Using PBEsol in VASP, I looked for the strain along [0001] under uniaxial stress at which the volume per atom of SiC (P6_3mc) equals 10.223 Å³ to within 0.020 Å³. Only the following settings could be computed: -3, -2, -1 and 0 %.

The first calculation, at 0 %, comes out at 10.351 Å³.
So far the value was too high. It is well established that stretching a crystal usually gives it more volume, so the next setting to try was -1 %, and it gave 10.261 Å³.
The last step helped but was not enough. Going on to -2 %, I obtained 10.180 Å³.
The search finishes without a match. The target of 10.223 Å³ falls between the results for the neighbouring settings -2 % and -1 %, yet both miss it by more than the tolerance. I would pick -1 %, at 10.261 Å³, as the closest, and a straight line between the two results crosses the target at roughly -1.5 %.